# A crystal with a chosen maximum zone-centre phonon frequency without LO shift among crystals of four elements

Which of 10 crystals of four elements has a maximum zone-centre phonon frequency without LO shift of 396.2 cm⁻¹, within 10.0 cm⁻¹? We calculate the maximum zone-centre phonon frequency without LO shift for one candidate at a time, using PET-OMat-S in UPET. Earlier calculations give the bulk modulus for each candidate. They are listed in the table below.

```
candidate   structure  bulk modulus (GPa)
ZrTi2NbSi4         Pm              151.22
Fe2Cu2SbAs       P4mm               93.49
HfTi3Al2C2       P3m1              133.34
Hg6TeSeS4        P3m1               42.99
Al2GaPN2         P2_1              135.32
Hf2TiTaSi4       Pmmm              135.17
TiTaAlCo         Pmmm              149.72
MgZn2Cd3S6       P3m1               57.02
Mg2ZrSnS6          R3               67.43
MgHg3SeS3         R3m               47.73
```

Among crystals of four elements, a higher bulk modulus mostly goes with a higher maximum zone-centre phonon frequency without LO shift. This is known from earlier results. It guided my choice.

We start with Fe2Cu2SbAs. The result is 246.6 cm⁻¹. The value is too low, so the next crystal needs a higher bulk modulus. We try Hf2TiTaSi4 (135.17 GPa) and get 363.2 cm⁻¹. We draw a straight line through the last two results. It meets the target at a bulk modulus of about 146.97 GPa. The nearest remaining crystal is TiTaAlCo (149.72 GPa). Its result is 390.6 cm⁻¹. That matches the target of 396.2 cm⁻¹ within the tolerance. The search ends with this crystal.